To find which of 11 crystals that contain zirconium has a minimum direct gap of 2.010 eV within 0.100 eV, candidates are calculated one at a time with r2SCAN+D3(BJ)-ATM in the unnamed code.

The candidates and their mean nearest-neighbour distance, as found in earlier calculations, are as follows.

```
candidate                  mean nearest-neighbour distance (Å)
Zr3N4 (I-43d)                                             2.07
Zr2AuIrSn2 (R3m)                                          2.71
Sr2ZrTiO6 (I4/m)                                          2.10
ZrHf2Se6 (P-31m)                                          2.67
ZrTi3O8 (Cmmm)                                            1.96
ZrO2 (P2_1/c)                                             2.09
ZrTiO4 (I-4m2)                                            1.98
Ba3Zr2S7 (I4/mmm)                                         2.69
BaZrO3 (cubic perovskite)                                 2.27
ZrHfGe2O8 (Cm)                                            1.86
ZrTiS4 (P-3m1)                                            2.50
```

For crystals that contain zirconium, earlier results suggest that the minimum direct gap is mostly smaller where the mean nearest-neighbour distance is larger. The choice of candidates follows this trend.

1. For the first candidate, ZrTi3O8, the result is 2.468 eV.
2. The result is above the target. The next candidate, Zr3N4, has a larger mean nearest-neighbour distance of 2.07 Å and gives 2.040 eV.

With this result the target is met, and the search among the crystals is complete.